Sifting through films with (100) faces that contain silicon in pursuit of a given work function

Which of 13 films with (100) faces that contain silicon has a work function of 4.929 eV, to within 0.040 eV? To find out, the work function is calculated for one candidate at a time with PBEsol in VASP 6.6.1.

Previous calculations supply the mean nearest-neighbour distance of all the candidates, gathered in the table below.

```
candidate         crystal structure                     film  mean nearest-neighbour distance (Å)
Nb3GaSi3As2(100)                  –  10 Å, Ga at the surface                                2.570
CoNiSiGe(100)                  P2_1                    4.5 Å                                2.326
HfSi2(100)                     Fddd                    5.0 Å                                2.505
NiSi(100)                      Pnma                   10.3 Å                                2.263
CaSi(100)                      Cmcm                   13.5 Å                                2.725
HfCoNiSi2(100)                I-4m2                    5.5 Å                                2.311
FeMoSi2(100)                   P2_1                    9.3 Å                                2.346
Cu3Ag3Si2(100)                    –   7 Å, Ag at the surface                                2.482
CePt2Si2(100)                P4/nmm                    4.2 Å                                2.499
Ta2W5Si5Ge3(100)                  –   8 Å, Ta at the surface                                2.586
LiZrSiAs(100)                P4/nmm                    5.4 Å                                2.560
Hf2TiTaSi4(100)                   –   7 Å, Ta at the surface                                2.484
Ni2SiGe(100)                 Pmn2_1                   10.1 Å                                2.278
```

Looking at earlier results for films with (100) faces that contain silicon, a larger mean nearest-neighbour distance generally comes with a smaller work function. This trend, limited to films with (100) faces that contain silicon, shapes the search. The first candidate is Ni2SiGe(100), with a work function of 4.792 eV. Since the value is below the target, a crystal with a smaller mean nearest-neighbour distance comes next. NiSi(100), whose mean nearest-neighbour distance is 2.263 Å, yields 4.908 eV. This crystal is the one the search set out to find.